## Finding the biaxial strain in the (010) plane that gives Rb2K3Cl5 (C2/m) a chosen density

Our task is to find the biaxial strain in the (010) plane at which Rb2K3Cl5 (C2/m) has a density of 2.930 g/cm³, within 0.006 g/cm³. Calculations with WC, run in SIESTA, will answer it. We can carry out runs at -1.2, 0, +1.2 and +2.4 % and at no other settings.

The first run, at 0 %, gives 2.886 g/cm³.

So far the value is too low. Physics gives a clear hint here: stretching a crystal usually lowers its density. Following that hint, we move to -1.2 % and obtain 2.927 g/cm³.

The run at -1.2 %, with 2.927 g/cm³, meets the target, and we stop after two runs.